## ZnCdTe2 (R3m): biaxial strain in the (0001) plane for a specified band gap

At which biaxial strain in the (0001) plane does ZnCdTe2 (R3m) have a band gap of 0.77 eV, within 0.01 eV? This is determined with PBE calculations in CP2K 2026.2. Before the calculations, each structure was relaxed with PBEsol. Only the following settings are available for runs: -4.5, -3, -1.5 and 0 %.

The search begins at 0 %, with a result of 0.82 eV. The first run already used a setting at the end of the range, and its value came out too high. That leaves only the settings on one side of it, so the next run uses −1.5 %. It gives 0.81 eV. Continuing in the same direction to −3 % gives 0.77 eV. This is close enough to 0.77 eV. The search is complete.

Below, the runs appear in the order in which they were made, with their results.

```
strain (%)  band gap (eV)
0                    0.82
−1.5                 0.81
−3                   0.77
```